Finding a target transverse speed of sound among crystals that contain silicon

Among 10 crystals that contain silicon, we looked for one with a transverse speed of sound of 4.118 km/s, within 0.080 km/s. The transverse speed of sound was calculated with rigid-ion Morse in LAMMPS 22 Jul 2025, candidate by candidate.

We started from earlier results. The table gives the mean nearest-neighbour distance for each candidate.

| candidate | mean nearest-neighbour distance (Å) |
|---|---|
| MgZnSiO4 (C2/m) | 1.744 |
| TiSiO4 (Pmmm) | 1.859 |
| Li4SiGeO6 (Cm) | 1.742 |
| ZrSiO4 (F-43m) | 1.678 |
| SiGe2SnO8 (P-1) | 1.853 |
| MgSiO3 (R-3) | 1.758 |
| SnSiO4 (Pmma) | 1.708 |
| SiGe2SnO8 (Cmmm) | 1.883 |
| SiSn3O8 (C2) | 1.883 |
| SiGeSn2O8 (P2_1) | 1.897 |

The choice followed earlier results for crystals that contain silicon. In these, the transverse speed of sound was mostly higher where the mean nearest-neighbour distance was larger. The search began with Li4SiGeO6, which gave 3.430 km/s. Below the target. A crystal with a larger mean nearest-neighbour distance was needed. We took SiGe2SnO8 (P-1) (1.853 Å), which gave 4.907 km/s. The result was above the target. We chose MgSiO3, whose mean nearest-neighbour distance was smaller at 1.758 Å. It gave 4.616 km/s. Above the target. A crystal with a smaller mean nearest-neighbour distance was needed. We took MgZnSiO4 (1.744 Å), which gave 3.485 km/s. The search ended without a match. The results so far and the search rule put the wanted mean nearest-neighbour distance between 1.744 Å and 1.758 Å. No untried candidate lay in that range. The closest result was that of MgSiO3, at 4.616 km/s.